**Matching a target formation energy within a set of crystals that contain bismuth**

We calculate the formation energy of 14 crystals that contain bismuth one by one with MACE-MPA-0 in MACE until one reaches -1.1004 eV/atom within 0.1000 eV/atom.

The following table shows the volume per atom of each candidate, taken from earlier calculations.

| candidate | structure | volume per atom (Å³) |
|---|---|---|
| Bi2Sb2Te5Se | Cm | 34.53 |
| ScInBi2O6 | R-3 | 14.95 |
| Pb4Bi2O9 | P-3m1 | 17.10 |
| BiS3 | R3m | 25.91 |
| Mg4PbBi2P2 | P4/mmm | 28.67 |
| KBiO3 | cubic perovskite | 15.99 |
| KZr2BiO6 | P4/mmm | 14.62 |
| Sr2RuBiO6 | P4/mmm | 14.82 |
| PdBi2 | P31m | 26.37 |
| RbLiBi2O6 | R3 | 14.94 |
| LaLuBiAs | R3m | 29.58 |
| Y4Bi3Sb | Pm-3m | 31.49 |
| LiHf2BiO6 | I-42m | 13.28 |
| TiAl2BiO6 | R32 | 10.37 |

Among crystals that contain bismuth, a larger volume per atom mostly goes with a higher formation energy, according to earlier results. The search uses this to pick the next candidate.

We calculate Bi2Sb2Te5Se first and obtain -0.2382 eV/atom.

This is too high, so we turn to a crystal with a smaller volume per atom: PdBi2, with 26.37 Å³, which gives -0.2190 eV/atom.

The result for PdBi2 goes against the rule of thumb and away from the target, showing that the volume per atom does not settle the question alone. We continue with KBiO3, whose volume per atom is smaller at 15.99 Å³, because the last result is too high. This yields -1.2437 eV/atom.

Drawing a straight line through the two latest results, we expect the target at a volume per atom of about 17.44 Å³. We take Pb4Bi2O9, at 17.10 Å³ the closest left, and obtain -1.0567 eV/atom.

This crystal meets the target of -1.1004 eV/atom, and the search stops.